## Searching among films that contain iodine for a crystal with a chosen electron affinity

Target for this search: an electron affinity of 3.63 eV, within 0.10 eV, among 10 films that contain iodine. Candidates are calculated in turn with HSE06 in VASP. As input, the calculations used structures previously relaxed with PBEsol.

From earlier calculations, band gap is already known for each candidate:

```
candidate,crystal structure,film,band gap (eV)
PtI2(010),P2_1/c,17.0 Å,1.1
CsI(001),rock salt,7.6 Å,4.9
Cs2WI2Cl4(110),–,"7 Å, I at the surface",0.3
Cs2KI3(001),–,"10 Å, Cs at the surface",4.5
Cs2IF(100),P4/mbm,13.1 Å,3.3
AgBiPI(11-20),R3m,4.1 Å,1.3
Sr2IN(11-20),R-3m,7.9 Å,1.6
NaI(110),rock salt,4.5 Å,4.4
In2IBr(010),Amm2,11.6 Å,1.7
KNaI2(11-20),R-3m,9.4 Å,4.4
```

Guiding the choice is a rule from earlier results for films that contain iodine: as band gap rises, electron affinity mostly falls.

1. A first calculation on KNaI2(11-20) yields 1.82 eV.
2. Since the result is too low, In2IBr(010) is chosen next for its smaller band gap of 1.7 eV, and it gives 3.42 eV.
3. From the last two results, a straight line points to a band gap of about 1.3 eV. Closest to that is AgBiPI(11-20), with 1.3 eV, which gives 3.63 eV.

Being within the tolerance, this crystal concludes the search.